For GaIn3TeSe3 (P3m1), we search for the shear strain between [11-20] and [1-100] that brings the minimum direct gap to 0.553 eV, within 0.008 eV. Each run uses GLLB-SC in GPAW 26.7.0. PBE+D3(BJ) provides the relaxed crystal structures that these calculations start from. The available runs use 0, +0.75, +1.5 and +2.25 %, and nothing lies in between.

The search begins at 0 %, which gives 0.575 eV. The search starts at the end of the available range, but the value there is too high. As a result, every remaining candidate lies on one side, and +0.75 % comes next. It yields 0.536 eV. The target of 0.553 eV lies between the results for 0 % and +0.75 %, two neighbouring settings, but neither result falls within the tolerance. The closest is +0.75 %, with 0.536 eV. A straight line between the two results reaches the target at about +0.42 %.